Among 8 films with (11-20) faces that contain tellurium, we looked for an ionisation energy of 5.083 eV to within 0.040 eV, calculating one candidate at a time with WC in GPAW. The structures used here had been relaxed beforehand with PBEsol.

Earlier calculations had given the band gap for every candidate, as shown in the following table.

| candidate | crystal structure | film | band gap (eV) |
|---|---|---|---|
| Mg3HgTe2S2(11-20) | P3m1 | 4.3 Å | 2.8 |
| SnPbTe2(11-20) | R-3m | 4.5 Å | 0.9 |
| Zn2Cd2TeS3(11-20) | – | 8 Å, Te at the surface | 2.1 |
| MgZnTe2(11-20) | P3m1 | 8.8 Å | 2.3 |
| Zn2TeS(11-20) | R3m | 8.1 Å | 1.9 |
| Mg3Te2S(11-20) | P-3m1 | 8.0 Å | 1.1 |
| HgCdTe2(11-20) | R3m | 4.6 Å | 1.8 |
| Ge3TeSeS(11-20) | P3m1 | 4.0 Å | 1.0 |

For films with (11-20) faces that contain tellurium, earlier results indicated that the ionisation energy is mostly higher where the band gap is larger. The choice was guided by this.

We started with Zn2Cd2TeS3(11-20), which gave 5.829 eV. This was too high, so a crystal with a smaller band gap came next: Ge3TeSeS(11-20), whose band gap is 1.0 eV. It gave 4.769 eV. The last two results, on a straight line, pointed to a band gap of about 1.3 eV. Among those left, Mg3Te2S(11-20) (1.1 eV) was nearest. Its result was 4.998 eV. Since the result was too low, we chose HgCdTe2(11-20), with a larger band gap (1.8 eV). Its result was 5.108 eV. The result was within the tolerance, and the search ended with this crystal.